What we want is the biaxial strain in the (0001) plane at which AgPtRu2 (P3m1) has a mean nearest-neighbour distance of 2.6809 Å, give or take 0.0030 Å. To find it, we run r2SCAN calculations in GPAW. Our options for the calculation are -3, -1.5, 0, +1.5 and +3 %. Any answer has to be one of these.

First we try -3 %, which gives 2.6292 Å. Here is the reasoning. The value is too low, and stretching a crystal usually moves its atoms apart. Following that, we pick 0 % and get 2.6690 Å. A linear estimate from the last two runs points to about +0.9 %. Taking the nearest available setting, +1.5 %, we get 2.6820 Å. That is within the tolerance, so we stop.